## Finding the biaxial strain in the (110) plane that gives K2PtH6 (Fm-3m) a wanted volume per atom

We want the volume per atom of K2PtH6 (Fm-3m) to come to 15.153 Å³, within 0.040 Å³, by changing the biaxial strain in the (110) plane. Calculations with PBE in VASP show when it does. The choice is limited to -1.2, 0, +1.2 and +2.4 %, the only settings at which runs can be made.

The first run, at 0 %, gives 15.394 Å³. The current value is too high. Since stretching a crystal usually gives it more volume, we choose −1.2 %, and the result is 15.163 Å³. That is close enough to 15.153 Å³, so we stop.